What share of Te replaced by S gives HgTe (zinc blende) the wanted lattice parameter a

Aim of these runs: find the share of Te replaced by S at which the lattice parameter a of HgTe (zinc blende) comes to 6.43 Å within 0.03 Å. Method: PBEsol+D3(BJ), program: the unnamed code. The settings available to me are 0, 25, 50, 75 and 100 %, and no others.

Starting point: 75 %, giving 5.97 Å. This falls short of the target. I do not yet know the direction, so the second run is at 25 %. Result: 6.28 Å. Taking the last two points as a straight line puts the target at roughly 1 %, so I go to 0 %, the nearest setting. It gives 6.43 Å. That is within the tolerance, so I stop here after three runs.